This section shows how the biaxial strain in the (0001) plane needed for a volume per atom of 10.478 Å³ in Ti2TaWN4 (P3m1) can be found by calculation. We accept a deviation of 0.040 Å³ and use MACE-MPA-0 in MACE 0.3.16. It should be kept in mind that runs are possible at -3, -1.5, 0, +1.5 and +3 % and at no other settings.

At 0 %, the calculated value is 10.042 Å³.

The value so far is too low. We know that stretching a crystal usually gives it more volume, so the next setting to try is +3 %. It gives 10.502 Å³.

The result meets the target of 10.478 Å³ within the tolerance, and no further runs are needed.

If we interpolate between the results, we find that exactly 10.478 Å³ would be obtained at approximately +2.84 %.